Our task is to find, among 10 crystals that contain phosphorus, a crystal whose band gap is 1.05 eV, within 0.05 eV. Each candidate is calculated in turn with r2SCAN, using GPAW. Before these calculations, the structures were relaxed with a different method, PBE. For every candidate the mean atomic mass is known beforehand, and we list it below.

```
candidate	mean atomic mass (u)
Al4SbAs2P (Pm)	51.31
Al3GaAs3P (Cm)	50.80
Ga2In4As3P3 (Cm)	76.37
TaNbP2 (Imm2)	83.95
InP (WC type)	72.90
Al10SbAsP8 (Pm)	35.71
SnP (I4mm)	74.84
GaIn2P3 (Cc)	65.38
GaP (R-3m)	50.35
LaFe2P2 (I4/mmm)	62.51
```

To choose the next candidate, we use a trend seen in earlier results for crystals that contain phosphorus: where the mean atomic mass is higher, the band gap is mostly smaller.

Our first candidate, Al3GaAs3P, has a band gap of 1.78 eV. The result is above the target. We therefore try LaFe2P2, with a higher mean atomic mass of 62.51 u, and obtain 0.00 eV. A linear estimate from the last two results points to a mean atomic mass of about 55.60 u. Of those left, Al4SbAs2P is nearest at 51.31 u. It gives 1.09 eV. The search is finished, since this crystal comes close enough to 1.05 eV. It took three runs.